Which of the 14 crystals of space group P3m1 reaches a maximum zone-centre phonon frequency without LO shift of 260 cm⁻¹, within 20 cm⁻¹? To answer this, PBEsol calculations in the unnamed code are run for one candidate at a time. Earlier calculations give the mean nearest-neighbour distance of each candidate, as listed below.

| candidate | mean nearest-neighbour distance (Å) |
|---|---|
| MoSi3C4 | 1.9003 |
| TaSi3C4 | 1.9161 |
| Ga3AlN4 | 1.9249 |
| NiAuPdSn | 2.5070 |
| Ti2AlPt | 2.6895 |
| Ga3SbP2 | 2.3965 |
| ZrTiMo2N4 | 2.1431 |
| TiTaNb2C2 | 2.1591 |
| HfAlCN | 2.1370 |
| Ga4B2Sb3As3 | 2.3785 |
| MgCd5Te6 | 2.8047 |
| AlSb2As3 | 2.5760 |
| HfNbMo2N4 | 2.1554 |
| AlGa2In3N6 | 1.9919 |

Guiding the choice is a trend seen in earlier results for crystals of space group P3m1, where a larger mean nearest-neighbour distance mostly goes with a lower maximum zone-centre phonon frequency without LO shift.

1. For TiTaNb2C2, the first candidate, the maximum zone-centre phonon frequency without LO shift comes out as 653 cm⁻¹.
2. The value lies above the target, so the search turns to a larger mean nearest-neighbour distance and takes Ti2AlPt, at 2.6895 Å. This gives 335 cm⁻¹.
3. This is too high, so a crystal with a larger mean nearest-neighbour distance is next: MgCd5Te6, with 2.8047 Å. It gives 260 cm⁻¹.

This meets the target: MgCd5Te6 gives 260 cm⁻¹, after three runs in all.